## The band gap across crystals that contain scandium and how to locate a target value

The task is to find, among 14 crystals that contain scandium, one whose band gap is 1.6 eV to within 0.2 eV. Each candidate is calculated in turn with PBEsol in VASP. The following table gives the formation energy for each candidate, as obtained in earlier calculations.

| candidate | formation energy (eV/atom) |
|---|---|
| Sc2AlInN4 (I4/mmm) | -1.23 |
| LaScO3 (C2/c) | -3.63 |
| ScVHg (I4mm) | 0.06 |
| Sc3Al3Ga2N8 (P3m1) | -1.32 |
| YScGaAu (P-42m) | -0.71 |
| YSc3O6 (R3) | -3.58 |
| Lu2ScTaO7 (Ama2) | -3.43 |
| LuScAl2O6 (P4/mmm) | -3.10 |
| NaScSn2O6 (P4/mmm) | -1.89 |
| Sc3Cd2AgSn3 (Amm2) | -0.41 |
| LaSc2TiO6 (R32) | -3.25 |
| ScAlBi2O6 (P-6m2) | -2.19 |
| Sc2GeTe2Se2 (C2) | -0.98 |
| Sc2GeSeS3 (Imm2) | -1.33 |

We can use what is known about crystals that contain scandium. In earlier results, those with a higher formation energy mostly had a smaller band gap, and we choose the next candidate accordingly.

1. We start with ScAlBi2O6. Its band gap is 1.1 eV.
2. Too low. We therefore choose LuScAl2O6, with a lower formation energy of -3.10 eV/atom, and obtain 1.8 eV.

This result agrees with 1.6 eV within the tolerance, and the search ends with this crystal after two runs.